Using r2SCAN in VASP, we search for the share of La replaced by Sc that gives LaLuS3 (Pnma) a mean nearest-neighbour distance of 2.69 Å, within a tolerance of 0.01 Å. Only the settings 0, 25, 50, 75 and 100 % can actually be computed here.

Starting at 50 %, we obtain 2.64 Å. The value is too low, and one run alone does not show the direction, so we add a run at 0 %. Result: 2.69 Å. That meets the target, so we stop after two runs.